At which biaxial strain in the (100) plane does the strain normal to the plane of Zn3P2 (P4_2/nmc) reach -0.6 %, within 0.1 %? I answer this with PBEsol calculations in VASP 6.6.1. The available settings are -2, -1, +1 and +2 %, and I have no runs between them.

I start at -2 %, which gives 1.5 %. The value so far is too high. Since a crystal that is stretched in a plane usually gets thinner across it, I moved to +1 %, which gave -0.6 %. This is within the tolerance, so I stopped after two runs.